The aim here is to find the pressure at which KScZr2O6 (Pmm2) has a lattice parameter a of 3.36 Å, within 0.01 Å. The lattice parameter a was calculated with PBEsol in VASP 6.6.1. Runs could be performed only at 0, 3, 6 and 12 GPa.

The first run, at 0 GPa, gives 3.58 Å. Our value is too high. We know that pressure usually shortens the lattice parameters, so the next setting to try is 6 GPa, and it yields 3.45 Å.

Fitting a straight line to the last two points gives an estimate of about 10.2 GPa. The next run is at the nearest available setting, 12 GPa, and gives 3.36 Å. With this, the target of 3.36 Å is met within the tolerance, and the search is finished after three runs.